The question is at which share of Sb replaced by Bi the density of Sb4Te3Se3 (C2/m) reaches 7.475 g/cm³, within 0.070 g/cm³. Calculations with PET-MAD-S 1.6+D3(BJ) in UPET 0.3.1 are used to answer it. No settings other than 0, 25, 50, 75 and 100 % could be computed in this series.

The initial run at 75 % returned 7.257 g/cm³. The value falls short of the target, and one run alone does not indicate the direction. A second run at 50 % gave 6.905 g/cm³. According to a linear estimate based on the last two runs, the target lies at about 90 %. The nearest possible setting is 100 %, and it gave 7.611 g/cm³. The target of 7.475 g/cm³ is bracketed by the results for 75 % and 100 %, which are neighbours among the available settings. Both miss the tolerance, so no setting is accepted. The result for 100 % is the closest, at 7.611 g/cm³. By linear interpolation the target would be reached at about 90 %.